One at a time, 10 crystals that contain nitrogen are calculated with PBE in the unnamed plane-wave code until one shows a volume per atom of 44.39 Å³, within 0.20 Å³.

For every candidate the mean atomic mass is already known, as listed below.

| candidate | structure | mean atomic mass (u) |
|---|---|---|
| Ti2WN3 | P-3m1 | 53.6 |
| SiN | Pnnm | 21.0 |
| Zn2SiN | P6/mmm | 43.2 |
| Mg3Sn2N2 | P-3m1 | 48.3 |
| Mg3Sn2N2 | R-3m | 48.3 |
| Cs3N | Im-3m | 103.2 |
| YAl3N4 | Cm | 28.2 |
| Zn2SiN3 | P-6m2 | 33.5 |
| Y2Be2N | P-3m1 | 42.0 |
| LaNb2N3 | P4/mmm | 61.1 |

Earlier results for crystals that contain nitrogen show that those with a higher mean atomic mass mostly have a larger volume per atom, which guides the choice among these candidates. To begin with, Zn2SiN3 is calculated and yields 13.61 Å³. The value falls short, so the choice falls on a higher mean atomic mass: LaNb2N3 (61.1 u) yields 17.25 Å³. Since the result is too low, the next candidate has a higher mean atomic mass. This is Cs3N, at 103.2 u, and it gives 44.43 Å³. The crystal thus meets the target within the tolerance, and the search ended.